### Setting the share of As replaced by P to reach a chosen formation energy in Al4SbAs3 (Cm)

The aim is to find the share of As replaced by P that gives Al4SbAs3 (Cm) a formation energy of −0.4398 eV/atom, to within 0.0040 eV/atom. We run calculations with PBE in VASP to find it. Only the following settings are possible for the runs: 0, 33.3, 66.7 and 100 %.

At 100 %, the first run gives −0.4616 eV/atom.

The search started at one end of the range, and the result was too low. That leaves only the settings on one side. I chose 66.7 % for the next run. The result was −0.4371 eV/atom.

So the target of −0.4398 eV/atom is met within the tolerance. It took two runs.

By interpolation between the runs, the exact target of −0.4398 eV/atom lies at about 70.4 %.